**Searching crystals of space group C2/m for a given minimum direct gap**

Among 13 crystals of space group C2/m, we are looking for one with a minimum direct gap of 3.7 eV, within 0.2 eV. We compute the minimum direct gap for one crystal after another, using HSE06@PBE in GPAW. The crystal structures were relaxed beforehand with PBEsol, and these calculations start from those structures.

For every candidate we already know the mean atomic mass, listed below.

| candidate | mean atomic mass (u) |
|---|---|
| LiNbS3 | 39.2 |
| CaCdF4 | 38.1 |
| Pb7Te6Se | 163.9 |
| Rb2GeS3 | 56.6 |
| HfMoO5 | 50.6 |
| Li2CdSiO4 | 27.3 |
| LiNbO3 | 29.6 |
| LaTaGe2O6 | 56.1 |
| LaY5Ta2O14 | 53.2 |
| Ge2OF5 | 32.0 |
| SrCa3O4 | 34.0 |
| Pb5Se3S2 | 133.7 |
| Be3CdF8 | 24.3 |

Earlier results give a useful rule for crystals of space group C2/m: where the mean atomic mass is higher, the minimum direct gap is mostly smaller. We let this guide the choice.

1. The first candidate is Pb7Te6Se, which gives 0.9 eV.
2. This is below the target. The next crystal is Pb5Se3S2, whose mean atomic mass of 133.7 u is lower. It gives 0.6 eV.
3. Pb5Se3S2 doesn't follow the rule of thumb, since its result lies further from the target. So there is more to it than the mean atomic mass. With the value below the target, Rb2GeS3 is tried next for its lower mean atomic mass of 56.6 u. The result is 3.4 eV.
4. From the last two results, a straight line says we need a mean atomic mass of roughly 48.3 u. Among the remaining crystals, HfMoO5 is nearest with 50.6 u. Its result is 3.7 eV.

That settles it: this is the crystal we were looking for, found after four runs.